## Search among crystals of space group Pm for a target band gap

The question was which of 15 crystals of space group Pm came to a band gap of 0.7 eV, within 0.1 eV. Candidates were calculated one after the other with LDA in Quantum ESPRESSO. The mean atomic mass of each candidate was already known:

```
candidate,mean atomic mass (u)
BaZr2PbO6,62
Si2Ge3SnN8,36
AlInAsP,62
AlGa4In3As8,78
Si5GeN8,23
MgZn2CdO4,41
Zr6HfTaSi8,71
TaSiC2,58
CdCuSn2O4,60
MgCdSn2O4,55
Hg4Te2SeS,146
HfSiC2,58
Zr3Hf3C2N2,86
Ni2PdPtSi4,66
NiPtSiGe,89
```

For crystals of space group Pm, earlier results showed mean atomic mass and band gap moving in opposite directions: where the mean atomic mass was higher, the band gap was mostly smaller. The candidates were chosen accordingly. The search began with TaSiC2. Result: 0.0 eV. Result too low. Moved to a lower mean atomic mass with MgZn2CdO4 (41 u): 0.7 eV. The value fell within the tolerance, so the search ended with this crystal.